At what strain along [001] under uniaxial stress does Hf2GeN4 (I-42d) reach a volume per atom of 12.970 Å³, to within 0.020 Å³? Calculations with BEEF-vdW in VASP 6.6.1 answer this. Any answer must be taken from the settings that can actually be run, which are -2.4, -1.2, 0, +1.2 and +2.4 %.

We start at +2.4 %, which gives 13.144 Å³. The current value is too high. It is known that stretching a crystal usually gives it more volume, so 0 % is the sensible next step. The run at 0 % gives 12.963 Å³.

That is within the tolerance, and the search is complete. If we interpolate between the runs, exactly 12.970 Å³ corresponds to about +0.09 %.